The task: find one of 13 films with (010) faces that contain tin whose surface energy is 0.9 J/m², within 0.1 J/m². We calculate candidates one by one with PBE in the unnamed plane-wave code.

Here is the mean nearest-neighbour distance of each candidate, as known from earlier calculations.

```json
[
  {"candidate": "La2NiSnO6(010)", "crystal structure": "P2_1/c", "film": "5.8 Å", "mean nearest-neighbour distance (Å)": 2.0803},
  {"candidate": "CuAuSn2(010)", "crystal structure": "Imm2", "film": "5.3 Å", "mean nearest-neighbour distance (Å)": 2.6812},
  {"candidate": "Si6Ge2SnC3(010)", "crystal structure": "Cm", "film": "10.8 Å", "mean nearest-neighbour distance (Å)": 2.0329},
  {"candidate": "AuPdSn8(010)", "crystal structure": "C222", "film": "5.9 Å", "mean nearest-neighbour distance (Å)": 2.7995},
  {"candidate": "InSn(010)", "crystal structure": "Cmme", "film": "6.9 Å", "mean nearest-neighbour distance (Å)": 3.2565},
  {"candidate": "PtSi2SnC2(010)", "crystal structure": "Imm2", "film": "4.8 Å", "mean nearest-neighbour distance (Å)": 1.9769},
  {"candidate": "AuPtSn8(010)", "crystal structure": "C222", "film": "17.6 Å", "mean nearest-neighbour distance (Å)": 2.8222},
  {"candidate": "CuSn4(010)", "crystal structure": "Ccce", "film": "6.0 Å", "mean nearest-neighbour distance (Å)": 2.7610},
  {"candidate": "Ge2Sn2C(010)", "crystal structure": "Cm", "film": "3.9 Å", "mean nearest-neighbour distance (Å)": 2.2487},
  {"candidate": "SnPb4Te2S3(010)", "crystal structure": "I4mm", "film": "6.2 Å", "mean nearest-neighbour distance (Å)": 2.8123},
  {"candidate": "Si3Ge3Sn2C2(010)", "crystal structure": "Cm", "film": "3.8 Å", "mean nearest-neighbour distance (Å)": 2.0463},
  {"candidate": "Nb2VSn(010)", "crystal structure": "Ama2", "film": "7.3 Å", "mean nearest-neighbour distance (Å)": 2.5723},
  {"candidate": "CoAgSn2(010)", "crystal structure": "Pmn2_1", "film": "13.8 Å", "mean nearest-neighbour distance (Å)": 2.6578}
]
```

Earlier data on films with (010) faces that contain tin show a trend. Those with a larger mean nearest-neighbour distance mostly have a lower surface energy. We let this trend guide the search.

The search begins with InSn(010), at a surface energy of 0.4 J/m².

The value falls short. We choose AuPtSn8(010), whose mean nearest-neighbour distance of 2.8222 Å is smaller. The calculation yields 0.3 J/m².

Against expectation, AuPtSn8(010) takes us further from the target. Other factors besides the mean nearest-neighbour distance matter. We keep searching. We need a higher value, so we move to a smaller mean nearest-neighbour distance. Ge2Sn2C(010) has 2.2487 Å and gives 0.4 J/m².

This is too low. So we pick a crystal with a smaller mean nearest-neighbour distance: PtSi2SnC2(010), with 1.9769 Å. It gives 1.6 J/m².

We draw a straight line through the last two points. It predicts the target near a mean nearest-neighbour distance of 2.1355 Å. The closest remaining candidate is La2NiSnO6(010) (2.0803 Å). Its result is 0.9 J/m².

This is within the tolerance of the target, and the search stops after five runs.